## Screening crystals of space group Pnma for a crystal with a given volume per atom

The question here is which of 11 crystals of space group Pnma has a volume per atom of 12.037 Å³, within 1.000 Å³. The volume per atom is calculated with PET-OMat-S in UPET, one candidate at a time. The mean atomic mass of each candidate is already known and is listed below.

\begin{tabular}{lr}
\hline
candidate & mean atomic mass (u) \\
\hline
MgCuP & 39.61 \\
LiMnAsO4 & 28.69 \\
BaHfTe3 & 139.72 \\
SrHfO3 & 62.82 \\
Ca2Sn & 66.29 \\
LuCrO3 & 54.99 \\
BaSn2 & 124.92 \\
Ca2In & 64.99 \\
CoMoSi & 60.99 \\
Co2Si & 48.65 \\
Al3Ni & 34.91 \\
\hline
\end{tabular}

In earlier results for crystals of space group Pnma, the mean atomic mass and the volume per atom mostly rise together, those with a higher mean atomic mass having a larger volume per atom. We follow this trend in choosing.

1. A first calculation for Co2Si yields a volume per atom of 10.652 Å³.
2. This is too low, so we turn to a crystal with a higher mean atomic mass: LuCrO3, with 54.99 u. It gives 10.955 Å³.
3. The value lies below the target, so the next candidate should have a higher mean atomic mass. We choose CoMoSi (60.99 u) and obtain 12.608 Å³.

The result agrees with 12.037 Å³ within the tolerance, so this is the crystal that was sought.